PBEsol calculations in VASP locate the pressure that gives MgCdHF3 (Cmcm) a density of 4.64 g/cm³, within 0.03 g/cm³. The setup permits calculations at 0, 3, 6, 9 and 12 GPa and at no other settings.

Starting at 0 GPa, the result is 4.31 g/cm³. The current result is too low, and pressure raises the density. The search therefore tries 6 GPa next and obtains 4.63 g/cm³. The result lies within the tolerance, which ends the search after two runs.